### Progress report: searching crystals of space group P3m1 for a given mean nearest-neighbour distance

The task is to find, among 11 crystals of space group P3m1, a crystal whose mean nearest-neighbour distance is 2.578 Å to within 0.006 Å. Each candidate is calculated separately using LAMMPS with EAM. For every candidate I already have the mean atomic mass, given in this table.

| candidate | mean atomic mass (u) |
|---|---|
| NiAg | 83 |
| Ti2TaCo8W | 78 |
| Fe2CoNi | 57 |
| Fe3CoNi2 | 57 |
| TaWMo | 154 |
| Fe2Co5Ni3 | 58 |
| Co2Ni3Pd | 67 |
| CoCu5Ag2 | 74 |
| Al2Cu2Au3Pd2 | 109 |
| Co5CuPt2 | 94 |
| FeCo4Ni | 58 |

To choose the next candidate, I relied on earlier results for crystals of space group P3m1: in these, a higher mean atomic mass mostly comes with a larger mean nearest-neighbour distance. I started with TaWMo. Its mean nearest-neighbour distance comes out as 2.760 Å. Above target, so the next candidate is NiAg, with a lower mean atomic mass of 83 u. It gives 2.601 Å. From a linear estimate over the last two runs, the mean atomic mass should be about 73 u. The closest remaining candidate is CoCu5Ag2 at 74 u, which gives 2.581 Å. With this result, I have found the crystal I was looking for, after three runs.